We are given 13 crystals of space group P3m1 that contain sulfur and need one with a bulk modulus of 47.27 GPa, to within 1.00 GPa. Candidates are calculated one by one using PET-OMAD-S in UPET.

Before starting, we collect the mean nearest-neighbour distance of each candidate from earlier calculations in a table.

```json
[
  {"candidate": "CdCu3Se2S2", "mean nearest-neighbour distance (Å)": 2.291},
  {"candidate": "CdSn2Se2S", "mean nearest-neighbour distance (Å)": 2.850},
  {"candidate": "Cd8Te3Se4S", "mean nearest-neighbour distance (Å)": 2.657},
  {"candidate": "Al2CS", "mean nearest-neighbour distance (Å)": 2.035},
  {"candidate": "AgGaS2", "mean nearest-neighbour distance (Å)": 2.428},
  {"candidate": "Cd4HgS5", "mean nearest-neighbour distance (Å)": 2.526},
  {"candidate": "AlAgS2", "mean nearest-neighbour distance (Å)": 2.398},
  {"candidate": "MgCdS2", "mean nearest-neighbour distance (Å)": 2.468},
  {"candidate": "ZnCd2TeS2", "mean nearest-neighbour distance (Å)": 2.510},
  {"candidate": "ZnCd5SeS5", "mean nearest-neighbour distance (Å)": 2.495},
  {"candidate": "Mg3ZnHg2S6", "mean nearest-neighbour distance (Å)": 2.434},
  {"candidate": "Zn2CdHgSe2S2", "mean nearest-neighbour distance (Å)": 2.403},
  {"candidate": "Hg3SeS2", "mean nearest-neighbour distance (Å)": 2.558}
]
```

Since earlier results for crystals of space group P3m1 that contain sulfur show that a larger mean nearest-neighbour distance mostly comes with a lower bulk modulus, the mean nearest-neighbour distance serves as a guide. We begin with Hg3SeS2 and obtain 54.39 GPa. To bring the result down, the search picks a crystal with a larger mean nearest-neighbour distance: Cd8Te3Se4S (2.657 Å). It gives 46.66 GPa. So Cd8Te3Se4S is the answer, with 46.66 GPa, found after two runs.